## Screening crystals of four elements for a wanted elastic constant C12

Goal: among 14 crystals of four elements, find one whose elastic constant C12 is 47 GPa, allowing 1 GPa either way. We run PBE+D3 in SIESTA for one candidate at a time.

Earlier calculations give the formation energy for each candidate:

| candidate | formation energy (eV/atom) |
|---|---|
| Sb2TeSeS (R3m) | −0.2601 |
| BiSbTe2Se (R3m) | −0.2449 |
| K2Ag2TeSe (P4mm) | −0.6763 |
| Mg2CdHg2S5 (I-4m2) | −0.9061 |
| AlGaSbAs (P3m1) | −0.2721 |
| NaAgBrCl (R3m) | −1.2423 |
| AlGaSbP (P3m1) | −0.2845 |
| MgZnPF (P-6m2) | −1.3612 |
| Sb2IBrO2 (P4mm) | −1.0915 |
| BaCaCl2F2 (R3m) | −3.4365 |
| Na2Ag2TeSe (P4mm) | −0.5989 |
| Ba2ZnHgO4 (P4/mmm) | −1.8689 |
| Li2Ag2TeSe (P4mm) | −0.5914 |
| Bi2IBrO2 (P4mm) | −1.2322 |

The choice is guided by a trend seen in earlier results for crystals of four elements: the ones with a higher formation energy mostly have a lower elastic constant C12.

The first candidate, BiSbTe2Se, gives 25 GPa.

The result is below the target, so we move to a lower formation energy and try Bi2IBrO2, at −1.2322 eV/atom. It gives 47 GPa.

So this crystal matches within the tolerance, and the search stops here.